Which of 15 crystals that contain hafnium has a maximum zone-centre phonon frequency without LO shift of 774.9 cm⁻¹, within 20.0 cm⁻¹? We calculate the maximum zone-centre phonon frequency without LO shift for one candidate at a time with PBEsol in VASP. For reference, the following table lists the mean nearest-neighbour distance of each candidate, taken from earlier calculations.

| candidate | mean nearest-neighbour distance (Å) |
|---|---|
| HfWB (P3m1) | 2.2259 |
| BaMgHfTiO6 (F-43m) | 2.1347 |
| HfTaC2 (P-3m1) | 2.2861 |
| Hf2TiSi3 (P-3m1) | 2.5848 |
| BaNaHfNbO6 (F-43m) | 2.1702 |
| Hf2NbCN2 (P3m1) | 2.2176 |
| Hf2TiC2N (P3m1) | 2.2181 |
| HfGeS (P4/nmm) | 2.6243 |
| Hf2SiGeO8 (Cmmm) | 1.8713 |
| Hf2InN (P6_3/mmc) | 2.4343 |
| Hf2SnPbO6 (P4/mmm) | 2.2182 |
| KLaHf2O6 (Fm-3m) | 2.2117 |
| HfCd2 (cubic Laves) | 2.9361 |
| SrHfTiPbO6 (Pmm2) | 2.0613 |
| ZrHfO4 (P2_1/c) | 2.0785 |

Earlier results for crystals that contain hafnium show that those with a larger mean nearest-neighbour distance mostly have a lower maximum zone-centre phonon frequency without LO shift, which helps guide the choice here.

Starting with Hf2TiC2N, the calculation gives 673.0 cm⁻¹. Too low, so a smaller mean nearest-neighbour distance is called for. The next choice is ZrHfO4, at 2.0785 Å, and it yields 784.5 cm⁻¹. So this crystal is the one sought, found in two runs.